Which of 13 crystals that contain cobalt has a mean nearest-neighbour distance of 1.9541 Å, within 0.0200 Å? I calculated the mean nearest-neighbour distance for one candidate at a time, using PBEsol in GPAW 26.7.0. The candidates and their known mean atomic masses are as follows.

| candidate | structure | mean atomic mass (u) |
|---|---|---|
| FeCo6Pt | P4/mmm | 76 |
| Co2NiGe6 | P-3m1 | 68 |
| HfCoNiSi2 | I-4m2 | 70 |
| TiTa3Co8 | P-4m2 | 89 |
| FeCoB2 | Amm2 | 34 |
| Fe2CoPt | I4/mmm | 91 |
| Co2NiRuSi8 | C2/m | 42 |
| FeCo3Si4 | R3 | 43 |
| MnCoNiPd | Pmm2 | 70 |
| CdCoB2 | Amm2 | 48 |
| CoNiCuIr | P3m1 | 93 |
| Co3Ag | P-6m2 | 71 |
| CoPtSi2 | P2_1 | 78 |

Among crystals that contain cobalt, a higher mean atomic mass has mostly gone with a larger mean nearest-neighbour distance in earlier results. That guided the choice here.

First candidate: CdCoB2, giving 2.0146 Å.

The result is above the target, so I took Co2NiRuSi8, with a lower mean atomic mass of 42 u. It gives 2.3103 Å.

Contrary to expectation from mean atomic mass, the result for Co2NiRuSi8 lies further from the target. The search continues with another candidate. Since the value is too high, the next choice is FeCoB2, whose mean atomic mass is lower at 34 u. The result is 1.9591 Å.

So this crystal is the one that was wanted, and no further candidates need to be checked.